The aim is to find the strain along [110] under uniaxial stress at which the density of LaRhAs (I4_1md) reaches 7.901 g/cm³, within 0.009 g/cm³. Calculations with r2SCAN in VASP 6.6.1 answer this. The set of possible settings was limited to -1.5, 0, +1.5 and +3 %.

We begin at 0 %. The result is 7.962 g/cm³. The result so far is too high. It is known that stretching a crystal usually lowers its density. The next run therefore uses +1.5 %. It gives 7.920 g/cm³.

The target has not yet been reached in this direction. We go on to +3 %. The result is 7.877 g/cm³. The target of 7.901 g/cm³ is not reached within the tolerance by any available setting. It lies between the results of the neighbouring settings +1.5 % and +3 %. The nearer result is 7.920 g/cm³, obtained with +1.5 %. A linear estimate places the target at about +2.2 %.